A value of the pressure is sought for which ZrTiSe4 (P-4m2) has a volume per atom of 21.669 Å³, within 0.040 Å³. The volume per atom is calculated with PBEsol using Quantum ESPRESSO. Calculations are available only at the settings 0, 1, 2 and 3 GPa.

A first calculation is made at 0 GPa, with the result 21.933 Å³.

Because pressure lowers the volume per atom, a value that is too high indicates on which side the search should continue. Accordingly, 2 GPa is tried next, and 21.451 Å³ is obtained.

From a straight line through the two latest points, the target is expected at about 1.1 GPa. A run at 1 GPa, the nearest possible setting, gives 21.686 Å³.

The result agrees with the target, 21.669 Å³, to within the tolerance. The search is therefore stopped.